Determination of the strain along [010] under uniaxial stress that gives TaNbO5 (P2_1/m) a prescribed density

For TaNbO5 (P2_1/m), the strain along [010] under uniaxial stress is sought at which the density equals 5.83 g/cm³, within 0.01 g/cm³. Calculations with PBE, carried out in Quantum ESPRESSO 7.5, provide the answer. Calculations can be performed only at the following settings: -2.4, -1.2, 0, +1.2 and +2.4 %.

At -2.4 %, the starting point, the result is 6.04 g/cm³. The next run uses -1.2 % and gives 5.99 g/cm³. This setting was chosen because the value so far was too high, and stretching a crystal usually lowers its density. A straight line through the last two runs reaches the target at about +2.6 %. The nearest available setting is +2.4 %, which gives 5.83 g/cm³. The deviation from the target is within the tolerance, and the search ends here.